At what biaxial strain in the (0001) plane does SiC2 (P3m1) get a band gap of 1.92 eV, within 0.02 eV? Calculations with HSE06@PBE in GPAW 26.7.0 answer that. Before these runs, all structures were relaxed with PBE. Runs were only possible at -3.6, -2.4, -1.2 and 0 %, so the answer is limited to those points.

A first run at 0 % yields 2.20 eV.

With the first run at the end of the range already too high, the search could only move one way. Running -1.2 % gave 2.08 eV.

Drawing a straight line through the last two points puts the target near -2.8 %. At -2.4 %, the closest setting available, the result is 1.92 eV.

With that, the target is met within tolerance and no further runs are needed.